On the biaxial strain in the (001) plane at which Ag (C2/m) attains a set Fermi velocity

The biaxial strain in the (001) plane is to be found at which Ag (C2/m) has a Fermi velocity of 13.91 ×10⁵ m/s, within 0.01 ×10⁵ m/s. Calculations are done with MS2 in VASP 6.6.1. Structures were relaxed beforehand with PBE, not with the method used here. Runs are restricted to the settings -2.4, -1.2, 0, +1.2 and +2.4 %.

At 0 %, the first result is 13.98 ×10⁵ m/s. Too high. Since one run does not show which way to go, +2.4 % is tried next and gives 13.92 ×10⁵ m/s. This result lies within the tolerance, so no further runs are needed. Total: two runs.